We search 14 crystals of four elements for a band gap of 3.569 eV, within 0.200 eV. Each candidate is calculated in turn with HSEsol in VASP 6.6.1. Before these calculations, all structures had been relaxed with PBE.

We already have the mean atomic mass for every candidate, as follows.

| candidate | mean atomic mass (u) |
|---|---|
| CeTaPb2O6 (R3) | 83.1 |
| Na4MgTe2Cl2 (I4/mmm) | 49.2 |
| GaInBiAs (P3m1) | 117.1 |
| Cs2SnI3Br3 (Fmm2) | 111.7 |
| Mg2GeSnO6 (R3) | 33.6 |
| MnH4Cl2O2 (C2/m) | 18.0 |
| Al3GaB2As6 (Cm) | 51.8 |
| ScAlIn2O6 (P-6m2) | 39.8 |
| La2AlRuO6 (P4/mmm) | 50.2 |
| Mg2Cd2TeS3 (P3m1) | 62.2 |
| TiGe2SnO6 (Amm2) | 40.8 |
| Cu2H2SO (Pm) | 29.5 |
| AlGa2BiN4 (Pm) | 53.9 |
| HfSnPb2O6 (Pmm2) | 80.8 |

Among crystals of four elements, earlier results link a higher mean atomic mass to a smaller band gap in most cases. We use this to choose.

The first candidate is Mg2Cd2TeS3. Its band gap comes out at 1.050 eV.

Too low. Next is MnH4Cl2O2, whose mean atomic mass is lower at 18.0 u. The result is 4.886 eV.

A linear estimate from the last two results gives a mean atomic mass of about 33.2 u. The closest remaining candidate is Mg2GeSnO6 (33.6 u), which gives 3.883 eV.

A straight line through the last two results puts the target at a mean atomic mass of about 38.5 u. Of those left, ScAlIn2O6 is nearest, with 39.8 u. It gives 3.534 eV.

This is the crystal sought. The search ends after four runs.